## Biaxial strain in the (001) plane needed to reach a target minimum direct gap in SiGeO4 (C2)

The task is to find the biaxial strain in the (001) plane at which SiGeO4 (C2) has a minimum direct gap of 4.33 eV, to within 0.01 eV. The calculations use PBE+D3(BJ) in CP2K. All structures were first relaxed with PBEsol. Only then were the listed properties calculated, with a different method. For this question, results exist at -1, -0.5, 0, +0.5 and +1 % only.

The first run, at -1 %, gives 4.49 eV. The search began at one boundary of the settings, where the value proved too high. Moving to the only side left, it tries -0.5 % and finds 4.45 eV.

From the last two runs, a linear estimate places the target at roughly +1.00 %. The next run is at +1 %, the closest available setting, and yields 4.33 eV. This meets the target within the tolerance, and the search stops after three runs.